Here the question is which of 9 crystals of four elements reaches a mean nearest-neighbour distance of 1.88 Å within 0.03 Å, answered by calculating one candidate at a time with PBEsol in VASP. The table that follows gives the mean atomic mass of each candidate, known in advance.

```
candidate            mean atomic mass (u)
TaW3C2N2 (Cm)                          98
Cs4LiNiBr8 (P4/mmm)                    88
MnBeSeS (Pmm2)                         44
TaNb3N4O4 (Cm)                         48
YGa4BN6 (P3m1)                         39
Hf3ZnGa3Co2 (P-6)                     103
Al2GaBN4 (Pmm2)                        24
KSeCN (Pbcm)                           36
Si2GeSn3N8 (Cm)                        43
```

Earlier results for crystals of four elements show that those with a higher mean atomic mass mostly have a larger mean nearest-neighbour distance. This trend guided the choice of candidates.

For MnBeSeS, the first candidate, the result is 2.23 Å.

As the value is above the target, KSeCN is chosen next for its lower mean atomic mass of 36 u, and it gives 1.77 Å.

A linear estimate from the last two results places the target near a mean atomic mass of 38 u, so YGa4BN6, at 39 u the closest among those left, is calculated next. It yields 1.88 Å.

This crystal is therefore the one sought, and the search ends here.